The task in this entry is to find, among 15 crystals that contain calcium, one whose maximum zone-centre phonon frequency without LO shift is 693.5 cm⁻¹ within 20.0 cm⁻¹. Each candidate is calculated separately with PBEsol in SIESTA 5.4.2. Earlier calculations give the following values of bulk modulus for the candidates.

```json
[
  {"candidate": "Ca2LaTaO6", "structure": "C2/m", "bulk modulus (GPa)": 141.00},
  {"candidate": "CaAl2", "structure": "I4/mmm", "bulk modulus (GPa)": 43.67},
  {"candidate": "Ca3Ag3AsP2", "structure": "P-6", "bulk modulus (GPa)": 78.38},
  {"candidate": "CaLiMg2", "structure": "P4/mmm", "bulk modulus (GPa)": 26.58},
  {"candidate": "CaTaO3", "structure": "cubic perovskite", "bulk modulus (GPa)": 201.57},
  {"candidate": "Ca2PBr", "structure": "R-3m", "bulk modulus (GPa)": 37.87},
  {"candidate": "Ca2TaAlO6", "structure": "Fm-3m", "bulk modulus (GPa)": 191.96},
  {"candidate": "CaCuSi", "structure": "P-62m", "bulk modulus (GPa)": 77.54},
  {"candidate": "Ca3Te2Se", "structure": "P-6m2", "bulk modulus (GPa)": 45.18},
  {"candidate": "CaHfSO2", "structure": "P4/mmm", "bulk modulus (GPa)": 129.13},
  {"candidate": "CaWO3", "structure": "cubic perovskite", "bulk modulus (GPa)": 216.49},
  {"candidate": "CaCuSe2", "structure": "P4/mmm", "bulk modulus (GPa)": 53.85},
  {"candidate": "CaLiBi", "structure": "half-Heusler", "bulk modulus (GPa)": 29.23},
  {"candidate": "CaLi4CdSn2", "structure": "R-3m", "bulk modulus (GPa)": 37.02},
  {"candidate": "CaLi4CdSi2", "structure": "R-3m", "bulk modulus (GPa)": 44.22}
]
```

The choice is guided by a trend seen earlier for crystals that contain calcium. Where the bulk modulus is higher, the maximum zone-centre phonon frequency without LO shift is mostly higher as well.

CaWO3 comes first and gives 717.1 cm⁻¹.

To bring the value down I take CaTaO3, whose bulk modulus of 201.57 GPa is lower. It yields 684.0 cm⁻¹.

This crystal fits 693.5 cm⁻¹, and it ends the search after two runs.